This entry searches 10 crystals of space group I4/mmm for one with a density of states near the Fermi level of 0.53 states/eV per atom, allowing 0.04 states/eV per atom. I calculate candidates in turn with BEEF-vdW, using VASP 6.6.1.

Each candidate's mean atomic mass is already available and appears in the table below.

```
candidate   mean atomic mass (u)
Ti3Cu4                      56.8
Al4Co2AgRu                  54.3
NbAu2                      162.3
AuPt3                      195.6
RuMo2                       97.7
NbPb2O4                     81.6
HfMo3N4                     65.3
Hf2TaC3                     95.7
P2SeO2                      34.6
Ba2NbO4                     61.7
```

Among crystals of space group I4/mmm, the mean atomic mass and the density of states near the Fermi level have mostly risen together in earlier results: where the mean atomic mass is higher, the density of states near the Fermi level is usually higher. The search uses this as a guide.

I start with RuMo2, which gives 1.31 states/eV per atom. Above target. The next choice is P2SeO2, with a lower mean atomic mass of 34.6 u, giving 0.11 states/eV per atom. The last two results, on a straight line, call for a mean atomic mass near 56.7 u. Ti3Cu4 comes closest with 56.8 u and gives 0.51 states/eV per atom. The search is complete after three runs, since this crystal is the one that was looked for.